### Finding a crystal with a given minimum direct gap among crystals of space group P-4m2

The aim of this search is to find which of 8 crystals of space group P-4m2 has a minimum direct gap of 2.2 eV, within 0.1 eV. The minimum direct gap is calculated with r2SCAN in VASP 6.6.1 for one candidate at a time. The geometries were taken from an earlier relaxation with PBEsol.

The table below lists the candidates together with their mean atomic mass, which is already known.

<table>
<tr><th>candidate</th><th>mean atomic mass (u)</th></tr>
<tr><td>TaAlO4</td><td>45.32</td></tr>
<tr><td>Al2AsP</td><td>39.96</td></tr>
<tr><td>HfTiO4</td><td>48.39</td></tr>
<tr><td>Pb2TeSe</td><td>155.24</td></tr>
<tr><td>Cs2Pb2I3Cl3</td><td>116.73</td></tr>
<tr><td>Mg2TeS</td><td>52.07</td></tr>
<tr><td>HfGeO4</td><td>52.52</td></tr>
<tr><td>Zr3TiO8</td><td>37.46</td></tr>
</table>

The choice was guided by a trend seen in earlier results for crystals of space group P-4m2, namely that a higher mean atomic mass mostly comes with a smaller minimum direct gap. As a starting point, Zr3TiO8 is calculated, giving a minimum direct gap of 2.7 eV. Since the result lies above the target, the next candidate should have a higher mean atomic mass. This is HfGeO4, with 52.52 u, and its calculation gives 1.7 eV. The last two results define a straight line that reaches the target at a mean atomic mass of about 44.99 u. Of the candidates not yet calculated, TaAlO4 (45.32 u) is closest, and its result is 3.5 eV. A straight line through the last two results puts the target at a mean atomic mass of about 50.52 u. Of the remaining candidates, Mg2TeS comes nearest, with 52.07 u, and it gives 2.3 eV. Since this lies within the tolerance, the crystal in question is the one sought, and the search stops after four runs.